The aim is to find a crystal among 10 crystals of three elements whose mean nearest-neighbour distance is 2.537 Å, accurate to 0.030 Å. Candidates are run one at a time with PBEsol in GPAW.

The table below gives the mean atomic mass of each candidate, which is already known.

| candidate | structure | mean atomic mass (u) |
|---|---|---|
| CdHg2S3 | P3m1 | 101.63 |
| BeSiN2 | P3m1 | 16.28 |
| MoPbO4 | I4_1/a | 61.19 |
| LuVO3 | cubic perovskite | 54.78 |
| In2AsP | F-43m | 83.88 |
| NbAlO4 | P-42_1m | 30.65 |
| V6GePb | P-6m2 | 73.19 |
| CoRu2Si6 | Immm | 47.73 |
| NiCu3Ag2 | C2/m | 77.51 |
| Ge4SeS3 | Pm | 58.21 |

Previous results for crystals of three elements point to a trend: a higher mean atomic mass mostly comes with a larger mean nearest-neighbour distance. The search follows this trend. The first candidate is MoPbO4, and its mean nearest-neighbour distance comes out as 1.907 Å. The result is too low. Choosing a higher mean atomic mass, we take CdHg2S3, whose mean atomic mass is 101.63 u, and get 2.537 Å. This is the crystal in question, found after two runs.